Among 15 crystals that contain aluminium, we look for one with a Debye temperature of 315 K, within 20 K. We calculate candidates one by one with MACE-MPA-0 in MACE.

The table lists the mean atomic mass of each candidate, which we already know.

| candidate | structure | mean atomic mass (u) |
|---|---|---|
| Al2B2PN3 | Pm | 18.6 |
| Sc2Al4FeGe2 | I4/mmm | 44.3 |
| TaAlCoRu | P4mm | 92.0 |
| AlCu2Ag | R3m | 65.5 |
| Al2B3As5 | C2 | 46.1 |
| AlIn2RuO6 | R-3 | 45.4 |
| AlCu2Au | Pmmm | 87.8 |
| NbAlTe2 | P-3m1 | 93.8 |
| La2YAl3O9 | P4/mmm | 39.4 |
| Lu2ScAlO6 | P-6m2 | 51.8 |
| Al2Ru | I4/mmm | 51.7 |
| Al6As4PN | Pm | 42.2 |
| AlAgPt2W12 | P2/m | 170.7 |
| Al3CuP2S2 | P-4m2 | 33.8 |
| Al5Co3 | Im-3m | 39.0 |

Earlier results on crystals that contain aluminium point to a trend: where the mean atomic mass is higher, the Debye temperature is mostly lower. This trend guides the choice.

1. Our first choice, NbAlTe2, yields 225 K.
2. Too low. A lower mean atomic mass should help, so we try AlCu2Ag (65.5 u) and get 301 K.

This is the crystal we are looking for, so the search stops here.